We looked for a crystal among 12 crystals that contain scandium whose band gap is 3.4 eV, within 0.1 eV, calculating one candidate at a time using AM05 in VASP. Structures were relaxed with r2SCAN first, and the properties were then calculated on those fixed structures with a different method.

The mean atomic mass of every candidate is already known and is listed below.

| candidate | mean atomic mass (u) |
|---|---|
| ScZnAlO4 (Imma) | 29 |
| ScTaPb2O6 (P4/mmm) | 74 |
| ScTaCd2O6 (P4/mmm) | 55 |
| YSc4InN6 (Cm) | 39 |
| LaLuSc2O6 (I-42m) | 50 |
| YScO3 (R3c) | 36 |
| YScIn2N4 (R-3m) | 52 |
| La2ScAlSe6 (Fm-3m) | 82 |
| ScAuGe (half-Heusler) | 105 |
| ScPbBiTe4 (I-4m2) | 139 |
| ScInO3 (R-3c) | 42 |
| YSc3In2N6 (Amm2) | 45 |

Among crystals that contain scandium, a higher mean atomic mass has mostly gone with a smaller band gap in earlier results, and the search uses this.

1. First in line is ScTaCd2O6. Its band gap is 0.0 eV.
2. Below the target, so the search turns to a lower mean atomic mass. For ScZnAlO4, with a mean atomic mass of 29 u, the result is 3.4 eV.

This crystal meets the target of 3.4 eV and is the one we wanted. The search took two runs.